Search over strain along [010] under uniaxial stress for a target Fermi velocity in Ta2SiGe (Pmm2)

The strain along [010] under uniaxial stress is sought at which Ta2SiGe (Pmm2) has a Fermi velocity of 6.97 ×10⁵ m/s (tolerance 0.01 ×10⁵ m/s). Runs are done with WC in GPAW. Prior to these calculations, all structures had been relaxed with PBEsol. Calculations are restricted to the settings 0, +0.5, +1 and +1.5 %.

The initial calculation is made at +1 % and returns 7.06 ×10⁵ m/s. Above target. A run at +1.5 % is added to determine the direction and returns 7.15 ×10⁵ m/s.

A straight line through the last two runs reaches the target at about +0.50 %. The nearest available setting, +0.5 %, gives 6.97 ×10⁵ m/s. This agrees with the target within tolerance, which ends the search.

All runs from this section are given below in order of execution.

| strain (%) | mean Fermi velocity (×10⁵ m/s) |
|---|---|
| 1 | 7.06 |
| 1.5 | 7.15 |
| 0.5 | 6.97 |